### Screening crystals of space group P1 by transverse speed of sound

This search goes through 8 crystals of space group P1 to find one with a transverse speed of sound of 3.58 km/s within 0.07 km/s. Candidates are calculated one by one using rigid-ion Morse in LAMMPS.

Here are the volumes per atom of the candidates, all from earlier calculations.

```
candidate,volume per atom (Å³)
CaMgGe4O10,11.3
Ba4SiGe3O12,17.3
Li2Al2Si3GeO12,10.0
TiSiSnO6,15.2
MgZn3Si2Ge2O12,11.8
Li2Sc2SiGe3O12,12.0
Li4Si3GeO10,11.9
Ba4Si3GeO12,16.8
```

Among crystals of space group P1, a larger volume per atom mostly goes with a lower transverse speed of sound, according to earlier results. That helps us decide which candidate to try.

For Li2Al2Si3GeO12, the first crystal we try, the result is 4.28 km/s. Too high. We pick Li2Sc2SiGe3O12, whose volume per atom is larger at 12.0 Å³, and obtain 3.89 km/s. The value is above the target, so we go to a larger volume per atom. TiSiSnO6, with 15.2 Å³, gives 3.11 km/s. After three runs, the search ends without a match. Going by the results so far and the rule we used to choose candidates, the crystal we want should have a volume per atom between 12.0 Å³ and 15.2 Å³, but none of the untried candidates falls in that range. The closest result was the one for Li2Sc2SiGe3O12, at 3.89 km/s.